Target: an energy above the undeformed crystal of 124 meV/atom (tolerance 6 meV/atom) for Ir (fcc), adjusted through the isotropic strain. Method: r2SCAN, the unnamed code. The computed settings are restricted to +0.5, +1, +1.5, +2, +2.5 and +3 %.

At +0.5 %, the first calculation yields 4 meV/atom. The result is too low. The side of the next step is fixed by the fact that the energy rises as the crystal is deformed further, and the run at +1 % gave 14 meV/atom. The target has not yet been reached in this direction. A run further on, at +1.5 %, gives 32 meV/atom. The last step went in the right direction but not far enough, so the next run was made further on, at +2 %. It gives 55 meV/atom. Moving on in the same direction to +3 % gives 120 meV/atom. This is within the tolerance, and the search ends after five runs.